# Number of layers needed for the target minimum direct gap of GaS (P6_3/mmc)

This report tracks a search for the number of layers that brings the minimum direct gap of GaS (P6_3/mmc) to 2.68 eV within 0.04 eV, using r2SCAN+D3(BJ) in GPAW 26.7.0. Relaxation of the structures was done earlier, with PBE+D3(BJ). Calculations can be run at 1, 2, 3 and 4 layers and at no other settings.

Run 1 at 1 layer gives 3.19 eV.

Since the first run, at an extreme setting, came out too high, settings on only one side are left. Next: 2 layers, giving 2.66 eV.

This is within tolerance of the target, so the search ends.